Problem: which of 10 crystals that contain scandium has a formation energy of -0.440 eV/atom, within 0.090 eV/atom? We calculate the formation energy one candidate at a time, with SevenNet-l3i5 in SevenNet.

We already know the mean nearest-neighbour distance for every candidate from earlier calculations. They are collected in the following table.

```
candidate   structure  mean nearest-neighbour distance (Å)
ScIn3N4          P3m1                               2.1546
ScVSiGe        Pmc2_1                               2.5430
Sc2SnO5          Pnma                               1.9809
ScAuF4           R-3m                               2.1872
NaSc2NbO6        P4mm                               2.0239
Sc3In5N8        P-42m                               2.1335
ScNbO4           Cmmm                               2.0249
Y2Sc2GaN5         R3m                               2.3028
NaScPd6O8        Pm-3                               2.1108
ScAlGaInO6         R3                               1.9689
```

Earlier results for crystals that contain scandium show a trend. Those with a larger mean nearest-neighbour distance mostly have a higher formation energy. We use this to guide the choice. First we take NaSc2NbO6. Its formation energy is -2.741 eV/atom. We are below the target. We therefore move to a larger mean nearest-neighbour distance. The candidate Y2Sc2GaN5 has 2.3028 Å and gives -1.416 eV/atom. From the last two points, a straight line predicts a mean nearest-neighbour distance of roughly 2.5082 Å. The nearest remaining crystal is ScVSiGe, with 2.5430 Å. It yields -0.447 eV/atom. That is close enough to -0.440 eV/atom. This crystal is our answer.